At what thickness of a hydrogen-capped film with (110) faces does the electron affinity of SiGe (zinc blende) come to 3.108 eV, within 0.030 eV? To answer this, we carried out r2SCAN calculations with VASP 6.6.1. All structures were taken from an earlier relaxation with PBEsol. The setting can take only the values 3.9, 5.9, 7.8 and 9.8 Å, and no other values were available for the calculations.

The search begins at 3.9 Å, with a result of 2.735 eV. Because the first run was made at an extreme setting and its value came out too low, the search can move in one direction only. With 5.9 Å, the result is 3.091 eV. The result falls within the tolerance, which completes the search after two runs.